## Searching scandium vacancies for one with the wanted defect formation energy

Among 12 scandium vacancies, the aim was to find one whose defect formation energy is 8.40 eV, give or take 0.20 eV. Each candidate was calculated in turn with PBE, using VASP 6.6.1. The candidates' outward shifts of the neighbours, from calculations done earlier, are set out in this table:

\begin{tabular}{lrrr}
\hline
candidate & crystal structure & defect & mean outward shift of neighbours (Å) \\
\hline
ScSb & rock salt & Sc vacancy, cell of 31 atoms & -0.04 \\
Sc3AlN4 & C2/m & Sc vacancy (site 2 of 2), cell of 31 atoms & 0.14 \\
Sc3AlGa2N6 & C2/m & Sc vacancy (site 2 of 2), cell of 35 atoms & 0.11 \\
ScAlO3 & R3c & Sc vacancy, cell of 39 atoms & 0.17 \\
ScGaN2 & R-3m & Sc vacancy, cell of 27 atoms & 0.12 \\
NaScO2 & R-3m & Sc vacancy, cell of 27 atoms & 0.22 \\
Sc2AlN3 & Immm & Sc vacancy, cell of 29 atoms & 0.12 \\
Sc6AlInN8 & P2/m & Sc vacancy (site 1 of 4), cell of 31 atoms & 0.13 \\
YScAlN3 & C2/m & Sc vacancy (site 1 of 2), cell of 35 atoms & 0.16 \\
ScAlN2 & P-4m2 & Sc vacancy, cell of 31 atoms & 0.18 \\
YSc4N5 & C2/m & Sc vacancy (site 2 of 2), cell of 29 atoms & 0.18 \\
LaScAl2O6 & Imm2 & Sc vacancy, cell of 39 atoms & 0.27 \\
\hline
\end{tabular}

Earlier results for scandium vacancies show that those with a larger outward shift of the neighbours mostly have a higher defect formation energy, and I used that to guide the choice. The first candidate was the Sc vacancy in ScSb, with a defect formation energy of 1.56 eV. With the result too low, I turned to the Sc vacancy in Sc3AlN4, which has a larger outward shift of the neighbours (0.14 Å), and obtained 8.57 eV. So this is the crystal in question, and the search ended after two runs.